I wanted to find the biaxial strain in its plane at which BiSbTe3 (single layer) had a band gap of 1.09 eV, to within 0.01 eV, and ran HSE06@PBE calculations in GPAW to find it. The geometries came from an earlier relaxation with PBEsol. Only the settings 0, +0.5, +1 and +2 % were available for runs, so I could not check anything in between.

I started at 0 %, which gave 1.19 eV. The result from the first run, made at an end setting, was too high. Because no setting existed past that end, the search could only continue in one direction, and +1 % gave 1.09 eV. That was within the tolerance of the target, so the search stopped there.